This page records a search for the share of Cl replaced by Br that gives ScAlCl6 (R-3) a Young's modulus of 51.00 GPa, within 0.40 GPa. All runs were made with PET-OMat-S in UPET. Only the settings 0, 33.3, 66.7, 83.3 and 100 % can be used for the runs.

A first run at 100 % gives 47.00 GPa. Too low a value was returned by the first run, made at an extreme setting. This left settings on a single side, of which 83.3 % was taken next. It gave 47.60 GPa. The last step went the right way but not far enough, so 33.3 % is tried next. It gives 50.80 GPa. This result is accepted, as it falls within the tolerance of the target. The search required three runs.